The maximum zone-centre vibration frequency of Ba (bcc) depends on the share of Ba replaced by Sr. Target: 84 cm⁻¹, tolerance 2 cm⁻¹. Each run is a PBEsol calculation in VASP 6.6.1. The calculations cover 0, 25, 50, 75 and 100 %. No other settings are available.

First run, at 0 %: 75 cm⁻¹. Run one was made at an extreme setting and came out too low. That leaves settings on one side only. 50 % is next, with a result of 93 cm⁻¹. By a straight line through the last two results, the target lies at about 25 %. Closest setting: 25 %. It gives 85 cm⁻¹. This is within the tolerance. The search ends after three runs.